## Finding a target minimum direct gap among crystals of space group I4/mmm

This search looks for a crystal with a minimum direct gap of 0.51 eV, within 0.10 eV, among 14 crystals of space group I4/mmm. Each candidate in turn gets a PBEsol calculation in FLEUR. A relaxation with r2SCAN precedes these calculations and supplies the crystal structures. The mean atomic mass of each candidate is already known and appears in the table below.

```json
[
  {"candidate": "SrCu2S2", "mean atomic mass (u)": 55.8},
  {"candidate": "Sr2PbO4", "mean atomic mass (u)": 63.8},
  {"candidate": "Rb2CaH4", "mean atomic mass (u)": 30.7},
  {"candidate": "Sr4As2O", "mean atomic mass (u)": 73.8},
  {"candidate": "Ba2ZrO4", "mean atomic mass (u)": 61.4},
  {"candidate": "Zr2Hf3O10", "mean atomic mass (u)": 58.5},
  {"candidate": "Sr4Sb2O", "mean atomic mass (u)": 87.1},
  {"candidate": "BaCu2S2", "mean atomic mass (u)": 65.7},
  {"candidate": "Cs2HgO2", "mean atomic mass (u)": 99.7},
  {"candidate": "Sr2SiO4", "mean atomic mass (u)": 38.2},
  {"candidate": "Ge5Te4Se", "mean atomic mass (u)": 95.3},
  {"candidate": "Sr4P2O", "mean atomic mass (u)": 61.2},
  {"candidate": "Ba2CdN2", "mean atomic mass (u)": 83.0},
  {"candidate": "Ca3H2I4", "mean atomic mass (u)": 70.0}
]
```

For crystals of space group I4/mmm, earlier results indicate that the mean atomic mass and the minimum direct gap mostly move in opposite directions. The search therefore picks candidates by their mean atomic mass. We start with Sr4P2O, which gives 1.22 eV. To bring the result down toward the target, we choose a higher mean atomic mass: Sr4As2O with 73.8 u, giving 1.19 eV. Too high, so we turn to Ba2CdN2, whose mean atomic mass of 83.0 u is higher. It gives 0.45 eV. With this result, the crystal matches the target, and the search finishes.